For Zr2Si3Sn2C3 (P3m1), the volume per atom depends on the pressure. Runs with r2SCAN in VASP find the pressure that gives 15.81 Å³, within 0.04 Å³. The choice of setting is limited to 0, 2, 4 and 6 GPa.

Start at 0 GPa. The run gives 16.54 Å³. The value so far is too high. Since pressure lowers the volume per atom, the next setting is 4 GPa. It gives 16.02 Å³. A linear estimate from the last two runs gives about 5.6 GPa. The run is made at 6 GPa, the nearest setting. Result: 15.79 Å³. The run at 6 GPa gives 15.79 Å³. This meets the target of 15.81 Å³. Total: three runs.